For Si7C (Amm2), we want to find the strain along [010] under uniaxial stress at which the transverse strain comes to 0.158 %, within 0.030 %. We answer this with calculations using PBEsol in VASP 6.6.1. Only the following settings are open to us for calculations: -1, -0.5, +0.5 and +1 %. Any answer must come from one of these.

We begin at -1 %. This first run gives 0.269 %.

Let us use what we know from physics. The current value is too high, and a crystal that is stretched in one direction usually shrinks across it. That points us toward +0.5 %, and the calculation gives -0.134 %.

A linear estimate from the last two runs puts the target at about -0.59 %. The nearest setting we can use is -0.5 %, which gives 0.138 %.

This is within the tolerance, so we stop. In total the search needed three runs.

For reference, here are all the runs from this example, listed in the order they were made.

\begin{tabular}{lr}
\hline
strain (\%) & transverse strain (\%) \\
\hline
-1 & 0.269 \\
0.5 & -0.134 \\
-0.5 & 0.138 \\
\hline
\end{tabular}